At which strain along [001] under uniaxial stress does the band gap of Mg2AsP7 (P1) reach 0.279 eV, within 0.005 eV? Calculations with PBEsol in GPAW with local orbitals answer this. Before these calculations, the structures had been relaxed with HSE06. Only the values -3, -2, -1 and 0 % can be sampled in the calculations.

The first run, at 0 %, gives 0.385 eV. Run one used the outermost setting, and the value came out too high. The remaining settings are all on one side. The search moved to -2 %. This run gave 0.317 eV. From a straight line through the last two points, the target lies at about -3.1 %. The run at -3 % gives 0.280 eV. This is within the tolerance of the target. The search ends here.